**InAg3 (Cu3Au type): setting the lattice parameter a by changing the pressure**

This search looks for the pressure at which the lattice parameter a of InAg3 (Cu3Au type) comes to 4.0616 Å, within 0.0040 Å. Each run uses LDA in ABINIT. Only the values 0, 2.5, 5 and 7.5 GPa can be sampled in the calculations.

The starting point is 0 GPa. It gives 4.0859 Å.

The value is too high at this point. We moved to 2.5 GPa, since pressure usually shortens the lattice parameters. The new value is 4.0590 Å.

This is within the tolerance of the target. The search ends here.

Between the runs, an interpolation puts the exact value of 4.0616 Å at about 2.26 GPa.